**Screening films with (11-20) faces by electron affinity**

This section looks for an electron affinity of 3.96 eV among 16 films with (11-20) faces, with a tolerance of 0.07 eV. Calculations use PBEsol+D3 in GPAW 26.7.0 and are done one by one. The crystal structures were relaxed beforehand with PBEsol. The table below lists the band gap of each candidate from earlier calculations.

```
candidate          crystal structure    film  band gap (eV)
Al2PN(11-20)                    P3m1   6.9 Å           1.48
In2SbAs(11-20)                   R3m   4.5 Å           1.34
Ga3SbAsP(11-20)                 P3m1   8.1 Å           0.87
Cd2PI(11-20)                    P3m1   8.7 Å           1.34
Ga3AsP2(11-20)                  P3m1   5.8 Å           0.26
Bi2TeSe(11-20)                  R-3m   4.7 Å           0.19
SnGeSiC(11-20)                  P3m1   7.4 Å           0.27
Cd2HgTe2Se(11-20)               P3m1   9.0 Å           1.06
BeO(11-20)                  wurtzite   4.0 Å           5.95
MgZnNF(11-20)                  P-6m2   5.3 Å           1.37
AlGaAsN(11-20)                  P3m1   3.6 Å           2.26
Zn2Cd2TeS3(11-20)               P3m1   4.0 Å           2.82
Ga2InP3(11-20)                  P3m1   5.9 Å           0.44
Al2InAsP2(11-20)                P3m1  10.0 Å           0.92
AlGaPN(11-20)                   P3m1   7.0 Å           1.09
In2BAs3(11-20)                  P3m1   6.0 Å           0.34
```

Among films with (11-20) faces, earlier results link a larger band gap to a smaller electron affinity in most cases. We use this to choose.

The search begins with In2SbAs(11-20). The calculated electron affinity is 3.53 eV.

The value is below the target, so we pick a smaller band gap. Ga3SbAsP(11-20) has 0.87 eV and gives 3.94 eV.

This crystal matches the target. No further candidates are needed.